# Locating the biaxial strain in its plane at which InGeBiTe4 (single layer) reaches the wanted band gap

Task for InGeBiTe4 (single layer): tune the biaxial strain in its plane until the band gap hits 0.50 eV, within 0.01 eV. All runs use PBE in the unnamed plane-wave code. The only settings we can calculate are -1, 0, +0.5 and +1 %.

The run at 0 % gives 0.45 eV.
Below target, direction unknown. Second run at +0.5 %: 0.47 eV.
From the last two runs a straight line gives roughly +1.25 %. We take +1 % as the nearest setting. Result: 0.49 eV.
That is within the tolerance. The search takes three runs in total.